Among 8 crystals that contain beryllium, we looked for a crystal with a basal-plane lattice thermal conductivity at 300 K of 7.4 W/(m K), within 0.5 W/(m K). Each candidate was calculated separately with PET-OMat-S+D3(BJ) in UPET 0.3.1.

The known mean atomic mass of each candidate is given below.

```
candidate,structure,mean atomic mass (u)
NaBeP,P6_3/mmc,21.0
NaBeAs,P6_3/mmc,35.6
Zn2BeS3,R3m,39.3
BeCdSe2,P-4m2,69.8
Zn3BeSeS3,R3m,47.5
Zn2BeTeSe2,P3m1,70.9
NaBeBi,P6_3/mmc,80.3
Zn2BeS3,P3m1,39.3
```

We used a trend seen in earlier results for crystals that contain beryllium: a higher mean atomic mass mostly went with a lower basal-plane lattice thermal conductivity at 300 K.

1. We started with NaBeAs, which gave 16.2 W/(m K).
2. Because the last result was too high, BeCdSe2, with a higher mean atomic mass of 69.8 u, was calculated next and gave 11.4 W/(m K).
3. Since the value was too high, the next candidate had a higher mean atomic mass. This was NaBeBi, with a mean atomic mass of 80.3 u, and it gave 7.1 W/(m K).

This was the crystal in question, found after three runs.